Zr2NiPtGe2 (P-4m2): choosing the share of Zr replaced by Hf to reach a given density

The question here is at which share of Zr replaced by Hf the density of Zr2NiPtGe2 (P-4m2) reaches 8.870 g/cm³, within 0.100 g/cm³. I answered it with r2SCAN calculations in the unnamed code. I could run the calculations only at the following settings: 0, 33.3, 66.7, 83.3 and 100 %.

The first run, at 33.3 %, gave 9.781 g/cm³. The value was too high. Since one run alone does not indicate the direction, a second run followed at 83.3 %, giving 11.214 g/cm³. According to a linear estimate, the target lies at about 2 %. The run at 0 %, as close to this as the settings allow, gave 8.840 g/cm³. The result meets the target of 8.870 g/cm³ within the tolerance, which ended the search after three runs.

The complete sequence of runs is given below.

| share replaced (%) | density (g/cm³) |
|---|---|
| 33.3 | 9.781 |
| 83.3 | 11.214 |
| 0 | 8.840 |